**In search of the right strain along [001] under uniaxial stress: the static permittivity of RbKH2 (P4/mmm)**

The aim here is to find the strain along [001] under uniaxial stress at which RbKH2 (P4/mmm) attains a static permittivity of 9.64, to within 0.06. The answer comes from calculations with PBE, run in Quantum ESPRESSO 7.5. Calculations are available only at the following settings: -1.2, 0, +1.2 and +2.4 %.

Starting at +2.4 % gives a value of 10.63.

With the extreme setting of the first run giving too high a result, every remaining candidate lay on a single side of it. Of these, 0 % was tried next, and the calculation returned 9.64. With this result inside the tolerance, the search is complete after two runs.